## Search among films that contain strontium for a target surface energy

Calculations with PBEsol in the unnamed plane-wave code are made for one candidate at a time to find which of 11 films that contain strontium has a surface energy of 0.46 J/m² to within 0.04 J/m².

The mean nearest-neighbour distance of each candidate is known from earlier calculations and is listed below.

| candidate | crystal structure | film | mean nearest-neighbour distance (Å) |
|---|---|---|---|
| Sr2HfSiO6(110) | Fm-3m | 10.9 Å | 1.963 |
| Sr3Al2O6(101) | I4/mmm | 7.4 Å | 2.011 |
| Sr2AlO4(001) | I4/mmm | 18.7 Å | 2.081 |
| SrCaSbI(110) | P4/mmm | 13.2 Å | 3.165 |
| Sr2NF(001) | Fd-3m | 10.6 Å | 2.520 |
| SrZn2Ag(110) | P4/mmm | 7.3 Å | 2.794 |
| Sr2MgSb2(100) | Cmc2_1 | 4.7 Å | 2.942 |
| Sr5TeSe4(100) | I4/m | 5.0 Å | 2.981 |
| SrZnO2(010) | Pnma | 8.3 Å | 2.017 |
| Sr3MnN3(0001) | P6_3/m | 5.2 Å | 2.063 |
| Sr2VO4(001) | I4/mmm | 12.6 Å | 2.096 |

The choice of candidates follows a trend seen earlier for films that contain strontium. Where the mean nearest-neighbour distance is larger, the surface energy is mostly lower. First candidate: Sr2NF(001). Calculated surface energy: 0.51 J/m². Too high. Moving to a larger mean nearest-neighbour distance, SrZn2Ag(110) (2.794 Å) is calculated and yields 0.48 J/m². The value agrees with 0.46 J/m² within tolerance, which identifies this crystal as the one being searched for.